Finding the thickness of a film with (010) faces that gives VWSi4 (Cmmm) the wanted density of states near the Fermi level

Goal: find the thickness of a film with (010) faces that brings the density of states near the Fermi level of VWSi4 (Cmmm) to 0.633 states/eV per atom, give or take 0.020 states/eV per atom. Method: PBE, code: CP2K. Keep in mind that the geometries were taken from a PBEsol relaxation done beforehand. Calculations can be done at 3.9, 7.8, 11.7 and 15.6 Å, and at no other setting.

Starting point: 11.7 Å, which gives 0.585 states/eV per atom.

Below target. To learn which way the value moves, we run at 7.8 Å as well and obtain 0.636 states/eV per atom. That is within the tolerance, so the search ends here.